Worked exercise: from a list of 10 crystals that contain platinum, identify one with a maximum zone-centre phonon frequency without LO shift of 348.3 cm⁻¹, give or take 7.0 cm⁻¹. The calculations use RPBE in SIESTA 5.4.2 and are done one by one. The known mean atomic masses of the candidates are these.

| candidate | structure | mean atomic mass (u) |
|---|---|---|
| PtOsO4 | Cmmm | 74.9 |
| Al4NiPt | I422 | 60.3 |
| Al4CoPt | I422 | 60.3 |
| NiPtRu2 | P4/mmm | 114.0 |
| Al2Pt | antifluorite | 83.0 |
| Pt3W | I4/mmm | 192.3 |
| PdPtCl8 | Imm2 | 58.5 |
| Ga2Pt | antifluorite | 111.5 |
| CoPt | CsCl type | 127.0 |
| PdPtBr8 | Imm2 | 94.1 |

We are guided by earlier results for crystals that contain platinum: within this group, a higher mean atomic mass mostly goes with a lower maximum zone-centre phonon frequency without LO shift.

The first candidate is PdPtBr8, whose maximum zone-centre phonon frequency without LO shift comes out at 221.0 cm⁻¹. To bring the value up, we move to Al4NiPt, whose mean atomic mass of 60.3 u is lower. Its result is 348.7 cm⁻¹. This is the crystal that meets the target of 348.3 cm⁻¹, and we stop after two runs.